### Screening crystals of space group P-4m2 for maximum zone-centre phonon frequency without LO shift

Which of 12 crystals of space group P-4m2 has a maximum zone-centre phonon frequency without LO shift of 250.5 cm⁻¹, within 20.0 cm⁻¹? The maximum zone-centre phonon frequency without LO shift is calculated with PBEsol in GPAW, one candidate at a time.

The mean atomic mass is already known for each candidate:

\begin{tabular}{lr}
\hline
candidate & mean atomic mass (u) \\
\hline
ScZnAlC2 & 32.27 \\
GaBSb2 & 81.01 \\
ScAlP2 & 33.47 \\
Si3Sn & 50.74 \\
ZnPbSe2 & 107.63 \\
ZrHfO4 & 55.62 \\
NaCdCuTe2 & 90.83 \\
ZrHfS4 & 66.33 \\
ScAlAs2 & 55.45 \\
NaIn3P2Te2 & 85.57 \\
B2SbAs & 54.58 \\
Al4AsP3 & 34.47 \\
\hline
\end{tabular}

Earlier data on crystals of space group P-4m2 show that the maximum zone-centre phonon frequency without LO shift is mostly lower where the mean atomic mass is higher. This holds for crystals of space group P-4m2 and directs the search.

First, ZnPbSe2 is calculated: 183.1 cm⁻¹.

This is too low, so a crystal with a lower mean atomic mass is next: NaIn3P2Te2, at 85.57 u. It gives 306.8 cm⁻¹.

A straight line through the last two points suggests a mean atomic mass of about 95.61 u, so NaCdCuTe2, with 90.83 u, is next. It gives 239.3 cm⁻¹.

NaCdCuTe2 yields 239.3 cm⁻¹ and ends the search after three runs.